At which share of Se replaced by S does the volume per atom of CdSe (zinc blende) reach 26.253 Å³, within 0.200 Å³? Calculations with r2SCAN in VASP 6.6.1 answer this. Runs are possible only at 0, 25, 50, 75 and 100 %.

First run: at 0 %, the value is 28.903 Å³. The first run at an extreme setting gave a value that was too high. This leaves settings on one side only. We therefore try 25 %. The result is 28.005 Å³. By a linear estimate, the target lies at about 74 %. The next run is at 75 %, the nearest available setting. It yields 26.284 Å³. This is close enough to the target of 26.253 Å³. The search is complete.